Which of the films with (001) faces reaches the target ionisation energy

Which of 11 films with (001) faces reaches an ionisation energy of 5.6 eV within 0.1 eV? We answer this by calculating each candidate in turn with HSE06@PBE in GPAW. Before these calculations, we relax the crystal structures with PBEsol. Each candidate already has a calculated band gap, shown in the table.

```
candidate      crystal structure             film  band gap (eV)
CdBiS2Cl(001)               Pnma           18.8 Å           1.86
PbI2(001)                 rutile           11.8 Å           2.46
TaAgS3(001)                 Pnma            6.1 Å           1.59
LiAlO2(001)             P4_12_12            7.8 Å           5.45
NaMgAs(001)               P4/nmm           14.2 Å           1.69
AlGaO3(001)                 C2/m            5.6 Å           3.91
RbAuTe(001)                 Pmma            7.2 Å           1.81
Na3PS4(001)                I-43m           17.3 Å           3.45
MoPbO4(001)               I4_1/a           12.0 Å           3.84
Zn2Te3O8(001)               C2/c           11.5 Å           4.81
Ge(001)                 P4_32_12  5.3 Å, H-capped           2.56
```

Earlier results for films with (001) faces show that those with a larger band gap mostly have a higher ionisation energy. This guides the choice of candidates. The first candidate is PbI2(001), and its ionisation energy comes out as 6.2 eV. The result exceeds the target. We therefore pick CdBiS2Cl(001), whose band gap is smaller at 1.86 eV, and obtain 5.6 eV. With this result the search finds its crystal and stops after two runs.